The question is which of 12 hafnium-doped crystals has a change in volume per atom of −1.551 %, within 0.200 %. I answer it by calculating the candidates one after another with r2SCAN in the unnamed code.

Here are the known values of the distance to the site's neighbours for the candidates, taken from earlier calculations.

| candidate | crystal structure | defect | mean distance to neighbours (Å) |
|---|---|---|---|
| WMo2C3 | P-6m2 | Hf-doped, cell of 24 atoms | 2.2777 |
| Ti3Pd5 | P4/mmm | Hf-doped, cell of 32 atoms | 2.9569 |
| Li5TaO5 | C2/m | Hf-doped, cell of 66 atoms | 2.0566 |
| CdAs2 | I4_122 | Hf-doped, cell of 24 atoms | 2.6498 |
| TiTaSi2Ge2 | C2 | Hf-doped, cell of 36 atoms | 2.9196 |
| Ti3AlC2 | P6_3/mmc | Hf-doped, cell of 48 atoms | 2.1721 |
| CdTe | zinc blende | Hf-doped, cell of 32 atoms | 2.8161 |
| V5SiB2 | I4/mcm | Hf-doped, cell of 32 atoms | 2.3672 |
| ThAu | Cmcm | Hf-doped, cell of 24 atoms | 2.9265 |
| Y5Si3 | P6_3/mcm | Hf-doped, cell of 32 atoms | 2.9772 |
| BaMg2Zn2Si3 | P-4m2 | Hf-doped, cell of 32 atoms | 3.2889 |
| Sc | fcc | Hf-doped, cell of 27 atoms | 3.2217 |

Among hafnium-doped crystals, earlier results show that a larger distance to the site's neighbours mostly goes with a smaller change in volume per atom. I let this guide which candidate to try. The first candidate is Hf-doped Li5TaO5, with a change in volume per atom of 0.884 %. The value is above the target. I therefore chose Hf-doped CdAs2, with its larger distance to the site's neighbours of 2.6498 Å, and got −0.943 %. A straight line through the last two results puts the target at a distance to the site's neighbours of about 2.8472 Å. Of the remaining candidates, Hf-doped CdTe comes nearest (2.8161 Å), and it gives 0.644 %. Against the rule of thumb, Hf-doped CdTe took the result further from the target. The distance to the site's neighbours is clearly not the only factor, and the search goes on. Since the result is too high, I moved to Hf-doped BaMg2Zn2Si3, whose distance to the site's neighbours is larger at 3.2889 Å. The result is −3.939 %. From a linear estimate over the last two runs, the distance to the site's neighbours should be about 3.0425 Å. The closest remaining candidate is Hf-doped Y5Si3 at 2.9772 Å, which gives −1.645 %. This crystal is the one that matches the target of −1.551 %, so the search is complete.